**Finding the share of Ti replaced by Zr that gives HfTi3NbN5 (Imm2) a chosen lattice parameter b**

For HfTi3NbN5 (Imm2), a lattice parameter b of 4.35 Å is targeted, with a tolerance of 0.01 Å. The share of Ti replaced by Zr is varied, and each setting is calculated with MACE-MPA-0 in MACE 0.3.16. The calculations are available only at the following settings: 0, 33.3, 66.7 and 100 %.

Starting at 66.7 %, the calculation returns 4.51 Å.

The value exceeds the target. A second setting, 33.3 %, is tried to see how the result responds. It gives 4.43 Å.

The result moved toward the target without reaching it. A run further along, at 0 %, gives 4.35 Å.

The target was 4.35 Å, and this result lies within the tolerance. The search therefore ends.